Picking a crystal with a given density from crystals that contain nitrogen

Which of these 15 crystals that contain nitrogen reaches a density of 7.600 g/cm³ (within 0.200 g/cm³)? We check one candidate after another with PET-MAD-S 1.6 calculations in UPET 0.3.1.

We already have the mean atomic mass for each candidate, so we list it here:

| candidate | structure | mean atomic mass (u) |
|---|---|---|
| WMo2N3 | P6_3/mmc | 69.63 |
| Sc3HfN4 | Pm-3m | 46.17 |
| AlGaBiN | Pmm2 | 79.92 |
| Sc6GaInN8 | Fmm2 | 35.40 |
| Ga5InN6 | P2/m | 45.62 |
| YSc2GaN4 | I-4m2 | 38.07 |
| Mg2InN | Cmcm | 44.36 |
| GaB3P2N2 | Amm2 | 24.01 |
| Ca3PN | Pnma | 33.04 |
| ZrMo4N5 | Immm | 54.51 |
| Nb2VN3 | P-62m | 46.46 |
| Mg3Al2N4 | C2/c | 20.32 |
| AlAsPN | Pmm2 | 36.72 |
| Si3C3N8 | Pm | 16.60 |
| InBPN | P3m1 | 42.65 |

In earlier results for crystals that contain nitrogen, the crystals with a higher density were mostly the ones with a higher mean atomic mass, so we use the mean atomic mass to guide the search.

The first candidate is ZrMo4N5, and its density comes out as 8.503 g/cm³.

To bring the value down, we choose a crystal with a lower mean atomic mass, namely Sc3HfN4 (46.17 u). The result is 6.771 g/cm³.

A linear estimate from the last two results points to a mean atomic mass of roughly 50.16 u. The closest remaining candidate is Nb2VN3, at 46.46 u, which gives 7.573 g/cm³.

The result falls inside the tolerance, so this crystal is the one we were after.